Band gap of HfSe2 (CdI2 type) as a function of share of Se replaced by S

Here the band gap of HfSe2 (CdI2 type) should come out at 0.894 eV, within 0.030 eV. The unknown is the share of Se replaced by S. We search for it with MS2 runs in VASP. The structures were relaxed beforehand with PBE+D3(BJ). We can only run the calculations at 0, 16.7, 50, 83.3 and 100 %.

We start at 100 %. The result is 1.034 eV. Starting at an extreme setting gave a value that was too high. Only one direction is now open. The next run uses 83.3 % and returns 0.914 eV. The target is met, so the search finishes.